**Selecting among crystals of four elements by minimum direct gap**

The runs below search 10 crystals of four elements for one with a minimum direct gap of 1.08 eV, within 0.08 eV. Candidates are taken in turn, and each is calculated with PBE in Quantum ESPRESSO 7.5. The following table lists the candidates together with their formation energy, which earlier calculations had already provided.

| candidate | structure | formation energy (eV/atom) |
|---|---|---|
| Mn2InAgTe4 | I-42m | -0.2198 |
| K2La2Ti3O10 | I4/mmm | -3.0340 |
| Li2TaNbO6 | P4/mmm | -2.4772 |
| BaPbSO | R3m | -1.5065 |
| LaSc2BiO6 | I-42m | -2.8434 |
| GaCuAsCl | Cc | -0.2953 |
| LaYSc2O6 | P-6m2 | -3.4882 |
| Zr2HfTiO8 | Cmm2 | -3.3094 |
| ScAlGa2N4 | P-4m2 | -0.9216 |
| LaSc3B4O12 | R32 | -3.0550 |

The choice of candidates followed a trend seen in earlier results for crystals of four elements, where a higher formation energy mostly comes with a smaller minimum direct gap. The first candidate is LaSc3B4O12, which gives 4.31 eV. Since the value lies above the target, the search moves to a higher formation energy and takes Mn2InAgTe4 (-0.2198 eV/atom), which yields 1.12 eV. This crystal is therefore the one the search was looking for, found after two runs.